Searching among films with (110) faces for a target electron affinity

The target is an electron affinity of 4.6 eV, within 0.1 eV, among 11 films with (110) faces. Calculations with r2SCAN+D4 in the unnamed code were done for one candidate at a time.

The table below lists the band gap of each candidate, taken from earlier calculations.

```
candidate      crystal structure                    film  band gap (eV)
CdTe(110)            zinc blende                  11.7 Å            1.7
AgGaS2(110)                I-42d                   8.2 Å            2.2
BeTe(110)            zinc blende                   5.9 Å            1.6
ThSiO4(110)             I4_1/amd                  10.1 Å            4.7
MgO(110)               rock salt                  10.5 Å            2.7
Cs5I2Cl3(110)                  –  14 Å, I at the surface            3.8
MgZnO2(110)               P4/mmm                  12.7 Å            2.0
BP(110)              zinc blende                   8.0 Å            0.8
Ag2O3(110)                  Fdd2                  16.2 Å            0.3
Mg3ZnO4(110)              P4/mmm                  10.6 Å            3.1
GaSb(110)            zinc blende                   6.6 Å            0.2
```

Previous results indicate that, for films with (110) faces, those with a larger band gap tend to have a smaller electron affinity. I used this to select the candidates.

The search started with Mg3ZnO4(110), giving an electron affinity of 1.8 eV. The result falls short of the target, so GaSb(110) was chosen for its smaller band gap (0.2 eV). It gives 4.6 eV. Since this is within the tolerance, the search ended here with the crystal that was being looked for, having needed two runs.